# Search among crystals of space group C2 for a target formation energy

Here, 10 crystals of space group C2 are candidates, and the task is to find one whose formation energy is −1.02 eV/atom, within 0.10 eV/atom. Formation energy is calculated for each in turn with r2SCAN in VASP.

For the candidates, earlier calculations provide the mean nearest-neighbour distance listed here.

\begin{tabular}{lr}
\hline
candidate & mean nearest-neighbour distance (Å) \\
\hline
Y2TaNbO8 & 1.959 \\
YSc2AlSi4O14 & 1.704 \\
TiHg4GeSe8 & 2.478 \\
In2Cu2TeS3 & 2.393 \\
Ti2TaAl2W3 & 2.569 \\
Nb4As3N & 2.456 \\
ZrTiNb4N6 & 2.158 \\
Ta3NbP4 & 2.529 \\
Ge2SnO6 & 1.768 \\
Zn4Ge2SnPbAs8 & 2.476 \\
\hline
\end{tabular}

Earlier results for crystals of space group C2 show that those with a larger mean nearest-neighbour distance mostly have a higher formation energy, and this guides the choice.

First, Y2TaNbO8 is calculated, giving −3.56 eV/atom. Ta3NbP4 follows, as its mean nearest-neighbour distance of 2.529 Å is larger and the last result was too low. The result is −1.04 eV/atom. That value lies within the tolerance, and the search among crystals ends here after two runs.